I looked for one of 9 crystals with the Heusler structure with an elastic constant C12 of 80.8 GPa within 3.0 GPa, calculating the candidates one by one with PET-OMAD-S in UPET 0.3.1.

The table below gives the volume per atom for each candidate, taken from earlier calculations.

| candidate | volume per atom (Å³) |
|---|---|
| ScInSn2 | 24.6 |
| VInFe2 | 12.8 |
| ScAlAg2 | 17.2 |
| TiNbMo2 | 15.8 |
| Al2CoCu | 12.0 |
| TiTaCu2 | 14.3 |
| VAlFe2 | 11.2 |
| LuInCu2 | 16.9 |
| Cd2AgAu | 18.1 |

Past results for crystals with the Heusler structure show the volume per atom and elastic constant C12 moving in opposite directions for the most part, with a larger volume per atom generally meaning a lower elastic constant C12. That shaped the order of the search.

1. I started with TiTaCu2, which came out at 165.3 GPa.
2. With the result too high, I turned to ScInSn2, which has a larger volume per atom (24.6 Å³), and obtained 81.2 GPa.

So this is the crystal in question, and the search ended after two runs.